# A worked search: matching a target lattice parameter a among crystals of space group P2

Which of 8 crystals of space group P2 has a lattice parameter a of 5.74 Å, within 0.02 Å? We calculate the lattice parameter a with rev-vdW-DF2 in VASP 6.6.1, one candidate at a time. Each candidate's mean atomic mass is known in advance and appears in the table.

| candidate | mean atomic mass (u) |
|---|---|
| ZrHfCl8 | 55.33 |
| WSiGeO6 | 42.28 |
| ZrTi2SnS8 | 46.85 |
| ZrMo2SnS8 | 54.86 |
| ZrTa2SnS8 | 69.03 |
| ZrHf2TiSe8 | 93.99 |
| Hg4TeSO8 | 77.86 |
| ZrPt2SnS8 | 71.38 |

Among crystals of space group P2, earlier results show that the lattice parameter a is mostly larger when the mean atomic mass is higher. This guides our choice of candidate. Starting with ZrPt2SnS8, we get a lattice parameter a of 6.04 Å. We are above the target, so we go to ZrHfCl8, whose mean atomic mass of 55.33 u is lower. This gives 6.18 Å. For ZrHfCl8 the value went the wrong way, which the rule of thumb did not predict. This shows the mean atomic mass is only part of the story, and the search continues. We are above the target, so we go to WSiGeO6, whose mean atomic mass of 42.28 u is lower. This gives 5.39 Å. A linear estimate from the last two results suggests a mean atomic mass of about 48.06 u. Among the crystals still left, ZrTi2SnS8 is nearest, at 46.85 u. Its result is 5.74 Å. This crystal matches the target closely enough, and the search is complete.